# The density of crystals that contain nickel and a search for a set value

Which of 12 crystals that contain nickel has a density of 8.977 g/cm³, within 0.200 g/cm³? We calculate the density for one candidate at a time, using PBE in VASP. The table below gives the known mean atomic mass of every candidate.

| candidate | structure | mean atomic mass (u) |
|---|---|---|
| CoNiGe4 | P4/mmm | 68.0 |
| NiPt7Si4Ge4 | Pm | 114.2 |
| YNi2B2C | I4/mmm | 40.0 |
| Co10NiPd | P3m1 | 62.9 |
| CoNiRu2Si8 | P4mm | 45.4 |
| NiAs | zinc blende | 66.8 |
| Co2NiRuSi4 | R-3m | 48.7 |
| Ni2Ru3Si10 | Immm | 46.8 |
| Fe2Ni2PdPt | P2/m | 88.4 |
| Ni3S4 | Fd-3m | 43.5 |
| CoNi2RuSi8 | P2/m | 41.8 |
| Ga4Ni3 | C2/m | 65.0 |

For crystals that contain nickel, earlier results show that the mean atomic mass and the density mostly rise together. So a higher mean atomic mass points to a higher density. I chose candidates with this in mind.

The first candidate is Ni2Ru3Si10. Its density comes out as 5.388 g/cm³. The result is below the target. The next candidate should have a higher mean atomic mass. We choose Fe2Ni2PdPt, at 88.4 u. It gives 11.274 g/cm³. The last two results give a linear estimate of about 72.2 u for the mean atomic mass. Among those left, CoNiGe4 is nearest, at 68.0 u. It gives 7.300 g/cm³. After three runs, the search did not find the wanted crystal. Its mean atomic mass should lie between 68.0 u and 88.4 u, given the search rule and the results so far. We have no untried candidate with a mean atomic mass in that range. Of the crystals we tried, CoNiGe4 came closest, with 7.300 g/cm³.